The aim here is to find, among 11 crystals that contain titanium, one with a density of 4.6 g/cm³ to within 0.1 g/cm³. Each candidate gets its own MACE-MPA-0 calculation in MACE, one after the other. The mean atomic mass is already known for every candidate and is listed below.

\begin{tabular}{lr}
\hline
candidate & mean atomic mass (u) \\
\hline
HfTiSi2 (Pmmn) & 71 \\
TiWMoSi3 (Amm2) & 69 \\
BaTi2PbO6 (Pmm2) & 54 \\
La2ScTiO6 (I4/m) & 47 \\
TiIn2Ag (P3m1) & 96 \\
BaSrTi2O6 (Fm-3m) & 42 \\
Zr4Ti3N7 (C2/m) & 43 \\
Ti3GeO8 (P2) & 29 \\
Ti5GeSnC5 (Cm) & 41 \\
TiNbSe4 (Cmmm) & 76 \\
Zr2HfTiNbN5 (Imm2) & 57 \\
\hline
\end{tabular}

We lean on earlier results for crystals that contain titanium, in which a higher mean atomic mass mostly goes together with a higher density. We began with Zr2HfTiNbN5, whose density comes out at 8.3 g/cm³. The value is too high, so we went for Ti3GeO8, which has a lower mean atomic mass of 29 u. It gives 4.6 g/cm³. So this is the crystal we were looking for, and the search ends after two runs.